For AlNi (CsCl type), the pressure giving a mean nearest-neighbour distance of 2.434 Å, within 0.002 Å, is located through LDA calculations in GPAW 26.7.0. The available settings are limited to 0, 2.5, 5 and 10 GPa. No other values can be run.

A first calculation at 0 GPa yields 2.455 Å. Pressure usually brings the atoms closer together. As the value is too high, 5 GPa is the next setting to try. It gives 2.435 Å. The target is met within the tolerance, which ends the search.